The task is to find a crystal with a minimum direct gap of 2.217 eV, within 0.200 eV, among 10 crystals that contain silicon. The minimum direct gap of each candidate is computed separately with r2SCAN in GPAW. From earlier calculations, the candidates have the following mean nearest-neighbour distance:

```
candidate     structure  mean nearest-neighbour distance (Å)
Zr2HfSiO8          Immm                                1.917
Si2Sn2SO7            Cm                                1.734
Ca2Si      antifluorite                                3.104
Si2Ge3Sn             Cc                                2.436
SiSe2            P3_121                                2.299
HfSiGeO6             P2                                1.697
Si5Ge7             P3m1                                2.403
LuScSi2O7            C2                                1.728
Si3Bi4            P-43m                                2.726
Si5Ge3             Pmm2                                2.382
```

Among crystals that contain silicon, a larger mean nearest-neighbour distance mostly goes with a smaller minimum direct gap, according to earlier results. The search uses this rule.

1. We begin with LuScSi2O7 and obtain 5.391 eV.
2. This result is too high. A crystal with a larger mean nearest-neighbour distance is tried next. That is Si2Ge3Sn, with a mean nearest-neighbour distance of 2.436 Å. It gives 0.796 eV.
3. A straight line through the last two results puts the target at a mean nearest-neighbour distance of about 2.217 Å. Of the remaining candidates, SiSe2 comes nearest (2.299 Å). It gives 2.156 eV.

Since this agrees with the target 2.217 eV, the crystal sought has been found.